Among 12 crystals of space group Cm, we seek one whose band gap is 1.84 eV, within 0.20 eV. Calculations with HSE06 in VASP 6.6.1 check the candidates one at a time. The atom positions and cell shapes come from an earlier relaxation with PBE.

We already know the mean atomic mass of all candidates. Here it is.

```
candidate     mean atomic mass (u)
Al4In2As5P                      62
Si4SN4O                         22
Si6Ge5Sn                        54
HfTi3O8                         38
Ge2Sn2TeSe3                     93
Cs2Ni2I3Cl3                     87
TaNbP2                          84
AlGaInSb2As                     88
HfGe2SnO8                       48
MgZn3Cd2O6                      45
GaAl3N4                         26
Bi2Sb2Te3Se3                   128
```

A rule of thumb guides the next pick. In earlier results for crystals of space group Cm, those with a higher mean atomic mass mostly have a smaller band gap.

1. We start with MgZn3Cd2O6. The result is 2.09 eV.
2. That is too high. So the next crystal should have a higher mean atomic mass. We pick HfGe2SnO8, with 48 u. It gives 3.81 eV.
3. Against expectation, HfGe2SnO8 moved the value away from the target. The mean atomic mass is only part of the story. We keep looking. To bring the value down, we need a higher mean atomic mass. TaNbP2 has 84 u and gives 0.00 eV.
4. A straight line through the last two results puts the target at a mean atomic mass of about 67 u. Of the crystals left, Al4In2As5P comes closest, at 62 u. It gives 1.94 eV.

That matches the target of 1.84 eV. The search ends here, after four runs.